Search among crystals of space group Cm for a prescribed mean nearest-neighbour distance

Among 10 crystals of space group Cm, one with a mean nearest-neighbour distance of 1.898 Å, within 0.030 Å, is sought. The mean nearest-neighbour distance is calculated for one candidate at a time at the PBEsol level with the unnamed code. The table below lists the previously known mean atomic mass of each candidate.

```json
[
  {"candidate": "ZnHg3Se4", "mean atomic mass (u)": 122.9},
  {"candidate": "ScAl2GaO6", "mean atomic mass (u)": 26.5},
  {"candidate": "CaMg2ZnCd2Se6", "mean atomic mass (u)": 71.1},
  {"candidate": "MgCd4O5", "mean atomic mass (u)": 55.4},
  {"candidate": "Ta2WMoN4", "mean atomic mass (u)": 87.2},
  {"candidate": "AlGa3PN3", "mean atomic mass (u)": 38.6},
  {"candidate": "Sc2TiSnO7", "mean atomic mass (u)": 33.5},
  {"candidate": "Ga5InP6", "mean atomic mass (u)": 54.1},
  {"candidate": "Al3Ga5As4P4", "mean atomic mass (u)": 53.3},
  {"candidate": "TaNb2Co3", "mean atomic mass (u)": 90.6}
]
```

Candidates are selected on the basis that, for crystals of space group Cm, earlier results mostly link a higher mean atomic mass with a larger mean nearest-neighbour distance.

A value of 2.365 Å is obtained for Ga5InP6, the first candidate. The value exceeds the target, so a candidate with a lower mean atomic mass is chosen. For ScAl2GaO6 (26.5 u), 1.886 Å is obtained. With this value, the target of 1.898 Å is reached, and this crystal was taken as the answer after two runs.